Here's the question. At what strain along [1-100] under uniaxial stress does the density of W2TeSe3 (P3m1) reach 9.326 g/cm³, within 0.010 g/cm³? We answer it with rev-vdW-DF2 calculations in VASP. Runs are possible at -1.2, 0, +1.2 and +2.4 %. That's the full list.

First run: -1.2 %. Result: 9.393 g/cm³. Our value is too high. Because stretching a crystal usually lowers its density, the next step is +1.2 %. It gives 9.253 g/cm³. Draw a straight line through the last two runs. It hits the target at about -0.1 %. The nearest setting we can use is 0 %. There we get 9.323 g/cm³. This one is within the tolerance. So we are finished. It took three runs.

The table below lists every run so far, in order.

| strain (%) | density (g/cm³) |
|---|---|
| -1.2 | 9.393 |
| 1.2 | 9.253 |
| 0 | 9.323 |